We ask what volume per atom brings the pressure of HfN (zinc blende) to 2.8 GPa, allowing a deviation of 0.9 GPa. The answer is sought through calculations with r2SCAN in the unnamed plane-wave code. At our disposal are runs at the settings 13.906, 14.539, 14.702 and 15.385 Å³ and at no others, and it is within this set that the answer has to be found.

The first run, at 13.906 Å³, gives 11.3 GPa. It is known that a smaller volume means a higher pressure. With the current value too high, this fixes the side on which the search must continue, and the run with 14.539 Å³ returned 2.3 GPa.

The result falls within the tolerance of the target, and the search is complete after two runs. An interpolation between the runs places the point of exactly 2.8 GPa at about 14.504 Å³.